Using Quantum ESPRESSO at the r2SCAN level, we searched for the biaxial strain in the (100) plane giving SiO2 (rutile) a minimum direct gap of 6.08 eV, within 0.04 eV. Before the calculations, the structures were relaxed using PBEsol. The settings open to us are limited to -1.6, -0.8, 0, +0.8 and +1.6 %.

The run at −1.6 % comes out at 6.46 eV. Starting from an extreme setting gave a value above the target. That leaves only the settings on one side, and −0.8 % comes next, at 6.25 eV.

From the last two runs, a linear estimate gives roughly −0.15 %. The run at 0 %, the closest available, yields 6.06 eV. That meets the tolerance, and the search finishes after three runs.